This search aims to find the biaxial strain in the (0001) plane at which SiC (P6_3mc) attains an in-plane stress of -9.651 GPa, to within 0.900 GPa, using PBE calculations in GPAW 26.7.0. Runs were possible at -1.5, -0.75, +0.75 and +1.5 % and at no other settings, which limits the question to these points.

The search opens with a run at -0.75 %, which gives -4.471 GPa.

The value so far was too high. Because more stretching needs more tensile stress, the next run used -1.5 %, which gave -9.232 GPa.

The result falls within the tolerance, which ends the search after two runs.